Search among crystals that contain zinc for a crystal with a set bulk modulus

The question addressed is which of 9 crystals that contain zinc has a bulk modulus of 121.05 GPa, within 4.00 GPa. The bulk modulus is calculated one candidate at a time with SevenNet-l3i5 in SevenNet. Below, the candidates are listed together with their mean nearest-neighbour distance, known from earlier calculations.

| candidate | structure | mean nearest-neighbour distance (Å) |
|---|---|---|
| MgZnSnO4 | Imma | 2.032 |
| Zn2Cd3Te5 | R3m | 2.771 |
| Zn6WMoN8 | Pm | 1.947 |
| MgZnHg2Se4 | I-42m | 2.599 |
| Sc2ZnGeN4 | P-6m2 | 2.030 |
| MgZnCd2Hg2O6 | Cm | 2.100 |
| ZnGeSbP | I2_12_12_1 | 2.465 |
| Ca2ZnCdS4 | P4/mmm | 2.774 |
| MgZn2CdSn2O8 | C2/m | 2.049 |

Among crystals that contain zinc, a larger mean nearest-neighbour distance has mostly been found together with a lower bulk modulus in earlier results. The choice of the next candidate is guided by this.

1. A first calculation was made for Ca2ZnCdS4, giving 62.40 GPa.
2. To bring the result up, a candidate with a smaller mean nearest-neighbour distance is needed. The next calculation is for MgZnCd2Hg2O6, with a mean nearest-neighbour distance of 2.100 Å, and gives 94.96 GPa.
3. The value is too low. The search moves to a smaller mean nearest-neighbour distance. For Sc2ZnGeN4, with 2.030 Å, the result is 157.86 GPa.
4. The linear estimate based on the last two results is a mean nearest-neighbour distance of about 2.071 Å. Since MgZn2CdSn2O8, with 2.049 Å, comes nearest among the remaining candidates, it was chosen, and 135.20 GPa was found.

At this stage the search is considered complete, with no crystal found. The results so far, read together with the search rule, point to a mean nearest-neighbour distance between 2.049 Å and 2.100 Å. No untried candidate is located in that range. Of all the results, the one for MgZn2CdSn2O8 came closest, at 135.20 GPa. The total effort amounted to four runs.